### A crystal with the target effective electron mass among crystals that contain zirconium

I want to find which of 10 crystals that contain zirconium has an effective electron mass of 0.22 mₑ, within 0.05 mₑ. I calculate the effective electron mass one candidate at a time with r2SCAN in VASP. I used structures relaxed with PBE as input for these calculations.

Below is the minimum direct gap of each candidate, taken from earlier calculations.

| candidate | structure | minimum direct gap (eV) |
|---|---|---|
| Zr2HfTiO8 | P-4m2 | 2.662 |
| Sr2ZrHfO6 | I4/m | 4.395 |
| CaZrO3 | cubic perovskite | 4.205 |
| Zr2HfTiS8 | P-4m2 | 0.605 |
| ZrSiO4 | F-43m | 5.438 |
| Zr2TiGeO8 | P-4m2 | 1.678 |
| ZrHfSiGeO8 | I-4 | 4.754 |
| ZrHfPb2O6 | P4mm | 2.857 |
| Zr2HfTiSe8 | P-4m2 | 0.365 |
| NaLaZr2O6 | Pmm2 | 4.303 |

For crystals that contain zirconium, earlier results suggest that the effective electron mass is mostly larger when the minimum direct gap is larger. I pick the next candidate with this in mind.

The first run, on ZrHfSiGeO8, gives 1.79 mₑ. Too high, so I move to a smaller minimum direct gap and pick Zr2HfTiSe8 (0.365 eV). The result is 0.20 mₑ. This crystal meets the target within the tolerance, and I stopped after two runs.